Log: transverse strain of TaNbW2 (P2/m) as a function of strain along [010] under uniaxial stress

Using MACE-MPA-0 in MACE 0.3.16, I vary the strain along [010] under uniaxial stress until the transverse strain of TaNbW2 (P2/m) is -0.56 % to within 0.10 %. Runs are possible at -3, -1.5, +1.5 and +3 % and at no other setting.

I started at +3 % and got -0.95 %. The current value is too low, and a crystal that is stretched in one direction usually shrinks across it. That points me to +1.5 %, which came out at -0.50 %. This is within tolerance, so the search ends after two runs.